### How the strain normal to the plane of Sc5InN6 (C2/m) depends on biaxial strain in the (100) plane

At what biaxial strain in the (100) plane does the strain normal to the plane of Sc5InN6 (C2/m) come to 0.41 %, to within 0.06 %? I looked for it with PET-OMat-S, run in UPET 0.3.1. Any run would have to use one of -1, -0.5, +0.5 and +1 %.

At -1 %, the first result is 0.56 %. The current value is too high. The relevant fact here is that a crystal that is stretched in a plane usually gets thinner across it. Following it, the next setting is +0.5 %. That run gives -0.25 %.

Drawing a straight line through the last two points puts the target near -0.72 %. The nearest setting I can use is -0.5 %. It gives 0.27 %. The target of 0.41 % lies between the results for -1 % and -0.5 %. These two are neighbouring settings. Neither result is within the tolerance. The closer one is -0.5 %, with 0.27 %. A straight line between the two results would reach the target at about -0.74 %.